## Picking a crystal from crystals with the Heusler structure by its maximum zone-centre phonon frequency without LO shift

The task is to pick out, among 12 crystals with the Heusler structure, one with a maximum zone-centre phonon frequency without LO shift of 370 cm⁻¹, within 9 cm⁻¹. Each candidate is calculated in turn with LDA in SIESTA.

Previous calculations supply the starting point here, namely the mean nearest-neighbour distance of each candidate:

| candidate | mean nearest-neighbour distance (Å) |
|---|---|
| Sc2ZnIr | 2.760 |
| AlRu2W | 2.616 |
| Li2CdPb | 2.868 |
| TiFe2Sn | 2.566 |
| LiAl2Cu | 2.568 |
| NbAgRu2 | 2.686 |
| Li2InPb | 2.930 |
| LiAl2Pt | 2.599 |
| Mg2AgSb | 2.970 |
| LiSc2Rh | 2.775 |
| TaAlRu2 | 2.635 |
| TiAlRu2 | 2.593 |

Past results for crystals with the Heusler structure suggest that a larger mean nearest-neighbour distance mostly comes with a lower maximum zone-centre phonon frequency without LO shift. The search leans on that tendency when picking candidates.

For NbAgRu2, the first crystal tried, the result is 217 cm⁻¹. The value lies below the target. A smaller mean nearest-neighbour distance is needed, and LiAl2Cu, with 2.568 Å, gives 446 cm⁻¹. A straight line through the last two results puts the target at a mean nearest-neighbour distance of about 2.607 Å. Of the crystals left, LiAl2Pt comes closest with 2.599 Å, and it gives 444 cm⁻¹. That is too high, so the next candidate should have a larger mean nearest-neighbour distance: TaAlRu2, with 2.635 Å. It gives 309 cm⁻¹. On a linear estimate from the last two results, the target lies at a mean nearest-neighbour distance near 2.619 Å. AlRu2W, with 2.616 Å, is the closest of the remaining crystals and gives 325 cm⁻¹. The search closes here with nothing found. The results so far, read together with the rule that guided each choice, place the wanted mean nearest-neighbour distance between 2.599 Å and 2.616 Å. No candidate left to try lies in that range, and the closest any result came was AlRu2W's 325 cm⁻¹.